### Matching a required formation energy within crystals of space group Fm-3m that contain oxygen

Which of 10 crystals of space group Fm-3m that contain oxygen has a formation energy of −1.84 eV/atom, to within 0.06 eV/atom? Each candidate is calculated in turn with WC in GPAW 26.7.0. Previously calculated values of the mean nearest-neighbour distance are as follows for each candidate.

<table>
<tr><th>candidate</th><th>mean nearest-neighbour distance (Å)</th></tr>
<tr><td>Ba2ZrSnO6</td><td>2.243</td></tr>
<tr><td>BaSrTi2O6</td><td>2.135</td></tr>
<tr><td>Ba2ZnWO6</td><td>2.135</td></tr>
<tr><td>BaGe2PbO6</td><td>2.103</td></tr>
<tr><td>Ba2TaSnO6</td><td>2.209</td></tr>
<tr><td>BaSrZr2O6</td><td>2.248</td></tr>
<tr><td>BaSrHf2O6</td><td>2.243</td></tr>
<tr><td>Ca2CoWO6</td><td>2.081</td></tr>
<tr><td>SrGe2PbO6</td><td>2.074</td></tr>
<tr><td>Ba2CoWO6</td><td>2.132</td></tr>
</table>

Among crystals of space group Fm-3m that contain oxygen, a larger mean nearest-neighbour distance has mostly gone with a lower formation energy in earlier results. The search uses this to pick the next candidate. The first calculation, for Ba2ZrSnO6, gives a formation energy of −2.87 eV/atom. The value is below the target. The next candidate has a smaller mean nearest-neighbour distance: Ba2CoWO6, at 2.132 Å, which gives −2.37 eV/atom. Too low, so SrGe2PbO6 is chosen next for its smaller mean nearest-neighbour distance of 2.074 Å. Its result is −1.86 eV/atom. The search is complete after three runs, as this is the crystal sought.